Which of 11 crystals of space group Pmn2_1 has a formation energy of −0.6085 eV/atom, within 0.0300 eV/atom? To find out, the formation energy is calculated for one candidate at a time with PBE+D3(BJ) in GPAW 26.7.0.

We already have the mean atomic mass for all candidates, and it is listed below.

\begin{tabular}{lr}
\hline
candidate & mean atomic mass (u) \\
\hline
WS2 & 82.65 \\
TiMoTe4 & 109.04 \\
In4Se3S & 91.03 \\
CuSbSe2 & 85.81 \\
NbWSe4 & 98.77 \\
BiSbTe4 & 140.19 \\
ScNbTe2Se2 & 91.83 \\
VAsO5 & 29.41 \\
CuSbTe2 & 110.13 \\
WSe2 & 113.93 \\
Re2TeSe3 & 122.82 \\
\hline
\end{tabular}

Since earlier results for crystals of space group Pmn2_1 show that a higher mean atomic mass mostly goes with a higher formation energy, the mean atomic mass of each candidate serves as a guide in choosing which one to try.

Taking VAsO5 first, we obtain −1.4931 eV/atom. That result is too low, so a crystal with a higher mean atomic mass comes next: WS2, whose mean atomic mass is 82.65 u. It gives −0.7806 eV/atom. A linear estimate from the last two results places the target at a mean atomic mass of roughly 95.51 u. Among those left, NbWSe4, with 98.77 u, is nearest, and its result is −0.6076 eV/atom. With that, the search is over, since this crystal matches the target within the tolerance after three runs.